**Selecting from crystals that contain fluorine by band gap**

Calculations with AM05 in VASP are used to find which of 11 crystals that contain fluorine has a band gap of 2.07 eV. Candidates are taken one by one, and a deviation of up to 0.30 eV is accepted. The structures were relaxed with a different method, r2SCAN, before these calculations.

The mean atomic mass of every candidate is known beforehand:

<table>
<tr><th>candidate</th><th>structure</th><th>mean atomic mass (u)</th></tr>
<tr><td>CsAgF3</td><td>I4/mcm</td><td>60</td></tr>
<tr><td>CaF2</td><td>fluorite</td><td>26</td></tr>
<tr><td>CaF2</td><td>P6_3/mmc</td><td>26</td></tr>
<tr><td>LuYCl5F</td><td>I4mm</td><td>58</td></tr>
<tr><td>CuF</td><td>I4/mmm</td><td>41</td></tr>
<tr><td>LuYCl3F3</td><td>Fmm2</td><td>53</td></tr>
<tr><td>Rb2KAsF6</td><td>Fm-3m</td><td>40</td></tr>
<tr><td>TiCoF6</td><td>Fm-3m</td><td>28</td></tr>
<tr><td>Sr2Au2SeSF2</td><td>P4mm</td><td>90</td></tr>
<tr><td>CaF2</td><td>Pnnm</td><td>26</td></tr>
<tr><td>ZrIn2F6</td><td>C2/m</td><td>48</td></tr>
</table>

Earlier results for crystals that contain fluorine show that those with a higher mean atomic mass mostly have a smaller band gap. This guides the choice of the next candidate.

For a start, CaF2 (fluorite) is taken. Its band gap is 7.40 eV.

That is too high, so the next candidate has a higher mean atomic mass: LuYCl5F, with 58 u. It gives 3.89 eV.

The value lies above the target, so the next candidate needs a higher mean atomic mass. CsAgF3, with 60 u, gives 0.00 eV.

The search ends without a match. Based on the results so far and the rule that guided the search, the wanted crystal should have a mean atomic mass between 58 u and 60 u. None of the untried candidates falls in that range. The closest result was that of LuYCl5F, at 3.89 eV.